The target is a maximum zone-centre phonon frequency without LO shift of 413.83 cm⁻¹, within 20.00 cm⁻¹. The candidates are 9 crystals of three elements. They are calculated one after the other with MACE-MPA-0 in MACE.

For each candidate, the mean nearest-neighbour distance is known from earlier calculations. The table shows these values.

```
candidate          mean nearest-neighbour distance (Å)
CoNi6Sn (P4/mmm)                                2.5096
Co2AuSn (P4/mmm)                                2.7026
Ta2CoMo (Heusler)                               2.7229
HfNb5N6 (P-31m)                                 2.2388
Si3Sn9O16 (C222)                                1.9292
CaCd5O6 (P-62m)                                 2.2735
LaScO3 (Pnma)                                   2.1693
CoNi2Ru (Cmmm)                                  2.5501
Ge3SeS2 (P-3m1)                                 2.7467
```

Earlier work on crystals of three elements links mean nearest-neighbour distance to maximum zone-centre phonon frequency without LO shift. A larger mean nearest-neighbour distance mostly comes with a lower maximum zone-centre phonon frequency without LO shift. The choice of candidates follows this.

1. First comes HfNb5N6. The calculated maximum zone-centre phonon frequency without LO shift is 517.51 cm⁻¹.
2. This is too high. The next candidate should have a larger mean nearest-neighbour distance. CoNi6Sn, at 2.5096 Å, gives 253.28 cm⁻¹.
3. By a linear estimate, the target corresponds to a mean nearest-neighbour distance of about 2.3451 Å. Among those left, CaCd5O6 (2.2735 Å) is closest. The calculation gives 408.55 cm⁻¹.

The result matches the target within the tolerance. The search ends with this crystal after three runs.